# Finding the pressure at which FeNiSn2 (P6/mmm) reaches a target maximum atomic spin moment

To locate the pressure at which FeNiSn2 (P6/mmm) attains a maximum atomic spin moment of 1.621 μB within 0.010 μB, we performed PBEsol calculations in VASP at several settings. Runs are available at 0, 3, 6 and 12 GPa and at no other setting.

The search opens with a run at 0 GPa, which gives 1.784 μB. With the first run placed at the outermost setting and its result above the target, every remaining candidate lies on one side. The next step is 6 GPa, and it gives 1.619 μB. The result therefore agrees with the target of 1.621 μB within the tolerance, and no further runs are needed.